Finding a crystal with a given effective hole mass among crystals that contain caesium

Which of 9 crystals that contain caesium has an effective hole mass of 0.23 mₑ, within 0.04 mₑ? We calculate the effective hole mass one candidate at a time with LAK in VASP 6.6.1. Geometries were relaxed with r2SCAN before the runs reported here.

From earlier calculations, the minimum direct gap of every candidate is already known:

```json
[
  {"candidate": "Cs2AgSbBr6", "structure": "Fm-3m", "minimum direct gap (eV)": 2.4},
  {"candidate": "Cs2RbAsBr6", "structure": "Fm-3m", "minimum direct gap (eV)": 3.2},
  {"candidate": "CsLaSe2", "structure": "R-3m", "minimum direct gap (eV)": 2.9},
  {"candidate": "CsSnI3", "structure": "P4/mbm", "minimum direct gap (eV)": 0.7},
  {"candidate": "CsScSe2", "structure": "R-3m", "minimum direct gap (eV)": 2.5},
  {"candidate": "CsAuC2N2", "structure": "R-3", "minimum direct gap (eV)": 3.7},
  {"candidate": "CsGeI3", "structure": "P4/mbm", "minimum direct gap (eV)": 0.5},
  {"candidate": "CsYSe2", "structure": "R-3m", "minimum direct gap (eV)": 3.0},
  {"candidate": "CsPbI3", "structure": "P4/mbm", "minimum direct gap (eV)": 2.0}
]
```

Among crystals that contain caesium, a larger minimum direct gap has mostly gone with a larger effective hole mass in earlier results, and the search uses this as a guide. We start with CsAuC2N2, which gives 1.73 mₑ. Above target, so we choose a smaller minimum direct gap. CsSnI3 (0.7 eV) gives 0.08 mₑ. Too low. Moving to a larger minimum direct gap, we try CsPbI3 (2.0 eV) and get 0.24 mₑ. That matches the target of 0.23 mₑ, and the search among crystals stops here.